# Finding the share of In replaced by Al that gives In8Sb3As2P3 (Pm) a target density

This workflow looks for the share of In replaced by Al that brings the density of In8Sb3As2P3 (Pm) to 4.3 g/cm³, with a tolerance of 0.1 g/cm³. The calculations use r2SCAN in VASP. Only the settings 0, 12.5, 62.5, 87.5 and 100 % can be computed.

The first run, at 100 %, gives 3.5 g/cm³.

With the first run at the edge of the available settings already too low, the search can only continue in one direction. It proceeds to 87.5 %, where the result is 3.8 g/cm³.

The last two results define a straight line that reaches the target at about 67 %. Since the closest setting available is 62.5 %, the next run uses it and gives 4.3 g/cm³.

The search is complete after three runs, because this value is within the tolerance.